Candidates: 11 point defects in crystals that contain boron. The substitution energy of each is calculated in turn with PBE in the unnamed code until one reaches 0.976 eV within 0.090 eV. Candidate distances to the site's neighbours from earlier calculations are tabulated below.

```
candidate  crystal structure                                                             defect  mean distance to neighbours (Å)
W2B                   I4/mcm  Mo-doped, −2% biaxial strain in the (001) plane, cell of 24 atoms                            2.756
GaInBAs3                P3m1                                         Se-doped, cell of 24 atoms                            2.808
Mo3B                    Cmcm                                          N-doped, cell of 24 atoms                            2.323
InB3Sb2P2                R3m                                         Sn-doped, cell of 32 atoms                            2.458
AlBP2                   P3m1                                         Zn-doped, cell of 36 atoms                            2.293
FeCo3B2                 Fmm2                                         Mn-doped, cell of 36 atoms                            2.481
HfB2                  P6/mmm                                          Y-doped, cell of 54 atoms                            2.556
GaB5As6                   Cm                                         Ge-doped, cell of 36 atoms                            2.101
FeNiB2                Pmn2_1                                          C-doped, cell of 32 atoms                            2.060
SrSnB2O6                 R-3                                         In-doped, cell of 40 atoms                            2.175
V5SiB2                I4/mcm                                         Hf-doped, cell of 32 atoms                            2.378
```

The choice of candidate follows a trend seen in earlier results for point defects in crystals that contain boron. There, a larger distance to the site's neighbours mostly comes with a lower substitution energy. Starting with Mo-doped W2B, the calculated substitution energy is −0.142 eV. The last value is too low. Moving to a smaller distance to the site's neighbours, the next candidate is Sn-doped InB3Sb2P2, with 2.458 Å. It gives 0.664 eV. Joining the last two results by a straight line gives a distance to the site's neighbours of roughly 2.343 Å for the target. The closest candidate left is N-doped Mo3B, with 2.323 Å. It gives 1.218 eV. By a linear estimate from the last two results, the target lies at a distance to the site's neighbours near 2.382 Å. Hf-doped V5SiB2, at 2.378 Å, is the closest remaining candidate and gives 0.981 eV. This crystal satisfies the requirement, so no further candidates are checked. Total: four runs.